Search for a given transverse speed of sound among crystals of space group Cm

Among 11 crystals of space group Cm, one is sought whose transverse speed of sound equals 1.6 km/s, to within 0.1 km/s. Candidates are calculated one after another with PET-OMat-S, using UPET.

The mean nearest-neighbour distances of the candidates are known from previous calculations and are given below.

| candidate | mean nearest-neighbour distance (Å) |
|---|---|
| Ge2Sn2TeSe3 | 2.7279 |
| Si5Ge4PbC2 | 2.1498 |
| Ta2W2Mo | 2.7677 |
| Na5Sb5P6H2 | 2.4731 |
| YSc2In3N6 | 2.3017 |
| TiWSnTe6 | 2.7779 |
| HfTi7Si8 | 2.4948 |
| Cs3K9Zn2Se8 | 3.0035 |
| HfGeSn2N4 | 1.9989 |
| Cu6SeS5 | 2.2326 |
| TaNb5CN2 | 2.1761 |

The choice of candidates rests on earlier findings for crystals of space group Cm, according to which their mean nearest-neighbour distances and transverse speeds of sound mostly vary in opposite directions.

Starting with HfGeSn2N4, the calculated transverse speed of sound amounts to 2.5 km/s. Since the value exceeds the target, the search turns to a crystal with a larger mean nearest-neighbour distance, namely Cu6SeS5 (2.2326 Å). The result is 2.1 km/s. A straight line through the last two results places the target at a mean nearest-neighbour distance of about 2.5247 Å. Among the remaining candidates, HfTi7Si8 comes nearest, with 2.4948 Å, and gives 4.3 km/s. Against the expectation from the rule of thumb, HfTi7Si8 gives a value further from the target. The mean nearest-neighbour distance is therefore not the sole factor, and the search proceeds. Since the value exceeds the target, the search turns to a crystal with a larger mean nearest-neighbour distance, namely Cs3K9Zn2Se8 (3.0035 Å). The result is 1.6 km/s. This crystal thus satisfies the condition of the search, which ends here.